At which pressure does the mean nearest-neighbour distance of CaS (rock salt) reach 2.773 Å, within 0.003 Å? Calculations with PBEsol in Quantum ESPRESSO answer this question. Calculations can only be run at 0, 1, 2, 3 and 4 GPa.

A first run at 4 GPa results in 2.762 Å.

So far the value is too low. Since pressure usually brings the atoms closer together, the next setting lies on the side that corrects this, and 2 GPa gives 2.787 Å.

A straight line through the last two runs reaches the target at about 3.1 GPa. The nearest available setting is 3 GPa, which gives 2.775 Å.

That is close enough to 2.773 Å, so the search stops after three runs.